Using PBEsol in VASP, we calculate the effective electron mass of 12 crystals of space group P31m that contain nitrogen one after the other until one reaches 0.12 mₑ within 0.01 mₑ. Previous calculations provide the band gap of all candidates, and the following table summarizes them.

```
candidate	band gap (eV)
AlB5N6	4.920
Al5GaP2N4	0.925
YIn5N6	0.512
BaSr5H3N3	1.860
Ga3B3As5N	0.987
Ga6PN5	1.322
B6PN5	3.394
Al2InSi3C3N3	2.903
Al6PN5	3.147
ScGa3In2N6	1.462
AlGa3In2N6	1.231
Al3Ga3As5N	0.589
```

Earlier calculations on crystals of space group P31m that contain nitrogen reveal a trend: the crystals with a larger band gap mostly show a larger effective electron mass as well. The search follows this trend.

For ScGa3In2N6, our first candidate, the calculation yields 0.19 mₑ.

This result is too high, so we turn to a crystal with a smaller band gap: Al5GaP2N4, whose band gap is 0.925 eV. It gives 0.21 mₑ.

The result for Al5GaP2N4 moves away from the target, against the rule of thumb, so the band gap is not all that counts. We continue the search. We are above the target and move to YIn5N6, whose band gap of 0.512 eV is smaller. This gives 0.09 mₑ.

From a linear estimate through the last two points, the target requires a band gap near 0.615 eV. The nearest remaining candidate is Al3Ga3As5N, at 0.589 eV, which gives 0.11 mₑ.

Here the result agrees with the target of 0.12 mₑ, which identifies this crystal as the one sought.